### Biaxial strain in the (001) plane needed for the target mean nearest-neighbour distance of ZnTe (zinc blende)

Goal: the biaxial strain in the (001) plane at which the mean nearest-neighbour distance of ZnTe (zinc blende) reaches 2.6976 Å, within 0.0008 Å. Calculations with MACE-MPA-0 in MACE answer this. Only the settings -0.75, 0, +0.75 and +1.5 % are available for runs.

The first result, at 0 %, is 2.6869 Å. So far the result is too low, and stretching a crystal usually moves its atoms apart. The search therefore moves to +0.75 %, giving 2.6922 Å. A linear estimate from the last two runs puts the target near +1.51 %. We run at +1.5 %, the closest available setting, and get 2.6977 Å. That lies within tolerance of the target of 2.6976 Å. The search ends after three runs.